For FeNi6Pt (Fm-3m), the strain normal to the plane is to reach −0.6 %, within 0.1 %. The biaxial strain in the (111) plane needed for this is found with PBE calculations in Quantum ESPRESSO. Values can be obtained at -2, -1, +1 and +2 %, but not in between.

A first run is made at −2 %. The result is 1.3 %.

The next run uses −1 % and gives 0.6 %. This choice follows from the last result, which was too high, and from the fact that a crystal that is stretched in a plane usually gets thinner across it.

A straight line through the last two points crosses the target at about +0.7 %. The run at +1 %, the nearest setting, gives −0.6 %.

This result, −0.6 % at +1 %, meets the target of −0.6 %. The search needed three runs.